Question: at which pressure does the lattice thermal conductivity at 300 K of Li2O (antifluorite) come to 40 W/(m K), within 1 W/(m K)? I answer it with PBEsol calculations in VASP 6.6.1. Runs are possible at 0, 3, 6 and 9 GPa only.

The first run, at 0 GPa, gives 21 W/(m K). I started at one end of the available settings and the value was too low. Every remaining setting lies on one side. With 3 GPa the value is 27 W/(m K). The last two points, joined by a straight line, put the target near 9.5 GPa. Closest available: 9 GPa. It gives 40 W/(m K). That meets the target of 40 W/(m K), and I end the search.